### Selecting a crystal by its transverse speed of sound from among crystals that contain tin

We search 12 crystals that contain tin for one whose transverse speed of sound equals 4.4 km/s within 0.1 km/s. Each candidate requires a calculation with PET-OMat-S, carried out in UPET 0.3.1.

The mean atomic mass is already known for each candidate and is listed below.

| candidate | structure | mean atomic mass (u) |
|---|---|---|
| Mg4SnTeSe4 | R3m | 65.9 |
| InPdSn | P3m1 | 113.3 |
| Si11Sn | P-4m2 | 35.6 |
| CoAuSn2 | P3m1 | 123.3 |
| LaNi3Sn2 | P6/mmm | 92.1 |
| MgCdSn2P4 | I-4 | 62.3 |
| TiMnCo4Sn2 | P4/nmm | 72.0 |
| Pd3Sn | Cu3Au type | 109.5 |
| MgZnGeSnN4 | P1 | 42.1 |
| Ag2AuPdSn2 | P4/nmm | 126.1 |
| Ni2Cu3AgSn2 | Pmm2 | 81.7 |
| In2CuSn | P4/mmm | 103.0 |

Earlier results for crystals that contain tin show that those with a higher mean atomic mass mostly have a lower transverse speed of sound. This guides the choice of the next candidate.

The calculation for Ag2AuPdSn2, the first candidate, yields 1.2 km/s. This is too low, so a crystal with a lower mean atomic mass is chosen next: Si11Sn, with a mean atomic mass of 35.6 u. It gives 4.4 km/s. This crystal is therefore the one that was sought, and the search ends here.